# Finding the biaxial strain in the (001) plane that gives ZnSe (zinc blende) a chosen minimum direct gap

This part searches for a value of the biaxial strain in the (001) plane that brings the minimum direct gap of ZnSe (zinc blende) to 2.073 eV. Results within 0.003 eV count as a match. The method is G0W0@PBEsol, and the program is VASP. The crystal structures had been relaxed with PBE before these calculations. Runs are possible only at the following settings: -1, -0.5, 0, +0.5 and +1 %.

A first run is made at 0 %. It gives 2.060 eV. So far the value is too low. A single run cannot show the direction. The next run is at −0.5 %. It gives 2.067 eV. Following a straight line through the last two points, the target lies near −0.93 %. The next run is therefore at −1 %. It gives 2.075 eV. This result is within the tolerance of the target. The search ends here.